For Hf (hcp), the aim is a Drude plasma energy of 4.24 eV, within 0.01 eV. The biaxial strain in the (0001) plane is varied, and each setting is calculated with PBEsol in the unnamed code. No settings other than -2, -1, 0, +1 and +2 % can be run.

A first run at +2 % gives 4.32 eV. The first run used an extreme setting, and its value was too high. Only settings on one side therefore remain. The next run uses +1 %. It gives 4.30 eV. Fitting a straight line through the last two runs suggests about −2.0 %. At −2 %, the nearest available setting, the value is 4.16 eV. The last two runs define a straight line that meets the target at roughly −0.3 %. The setting 0 % lies closest to this. It gives 4.24 eV. With this value the target is reached within the tolerance. The search is complete.